## Biaxial strain in the (001) plane as a route to a target density in CsBrF (I4/mmm)

Calculations with PBE in SIESTA 5.4.2 are used to find the biaxial strain in the (001) plane at which CsBrF (I4/mmm) has a density of 4.26 g/cm³. A deviation of up to 0.01 g/cm³ is accepted. Only -1.5, -0.75, 0, +0.75 and +1.5 % are possible as settings for the runs.

The search starts at 0 %. The result is 4.21 g/cm³.

The current result is too low, and stretching a crystal usually lowers its density. The search therefore continues with -1.5 %, which gives 4.31 g/cm³.

A straight line through the last two points crosses the target at about -0.75 %. Of the available settings, -0.75 % is nearest. It gives 4.26 g/cm³.

This meets the target. At -0.75 % the value is 4.26 g/cm³, close enough to 4.26 g/cm³. It took three runs.